It is to be determined at which pressure the density of Sr2CrN3 (P-1) is 5.01 g/cm³, with a tolerance of 0.03 g/cm³. MS2 calculations in VASP are used for this. Runs are possible at 0, 3, 6 and 12 GPa and at no other settings.

A first run was made at 6 GPa, giving 5.06 g/cm³. Because pressure raises the density, a value that is too high indicates on which side the next setting should lie. The run is therefore made with 3 GPa. It gives 4.93 g/cm³. Neither 3 GPa nor 6 GPa gives a result within the tolerance, although the target of 5.01 g/cm³ lies between their results and no setting exists between them. The setting 6 GPa comes closest, with 5.06 g/cm³. A linear estimate puts the target at about 4.8 GPa.